For SrSiO3 (cubic perovskite), the pressure is varied until the density comes to 5.70 g/cm³ within 0.02 g/cm³, with each run calculated by r2SCAN+D4 in the unnamed plane-wave code. Runs are possible only at the following settings: 0, 5, 10 and 15 GPa.

A first run at 10 GPa comes out at 5.82 g/cm³.

At present the value is too high. Physics tells us that pressure raises the density, so 5 GPa comes next. Its result is 5.71 g/cm³. This lies within the tolerance, so the search ends here.